Search among 12 crystals that contain sodium for one with a density of 3.5 g/cm³, with a tolerance of 0.1 g/cm³. The density of each candidate is calculated in turn, with r2SCAN in GPAW. Candidates and their known mean atomic mass:

```
candidate   structure  mean atomic mass (u)
NaS4I        I4_1/amd                 46.35
NaPF4            R-3m                 21.66
NaCuS          P4/nmm                 39.53
NaGeI3            R3m                 95.26
NaCuCl2          R-3m                 39.36
BaNaTiNbO6      F-43m                 39.71
NaS         CsCl type                 27.52
Na2SrSiS4       P-42c                 36.24
NaAlPt3        P6/mmm                127.04
NaHF2            R-3m                 15.50
Na3AlF6         Fm-3m                 20.99
KNaTe          P4/nmm                 63.23
```

Previous data on crystals that contain sodium link a higher mean atomic mass to a higher density in most cases, and that steers which candidate comes next. A first calculation on NaS4I returns 2.6 g/cm³. The result lies below the target, so the search moves to a higher mean atomic mass. KNaTe, at 63.23 u, gives 3.0 g/cm³. The linear estimate from the last two results is a mean atomic mass of about 84.33 u. Of the crystals left, NaGeI3, at 95.26 u, is nearest, and it gives 3.5 g/cm³. That matches the target within tolerance, and the search ends with this crystal.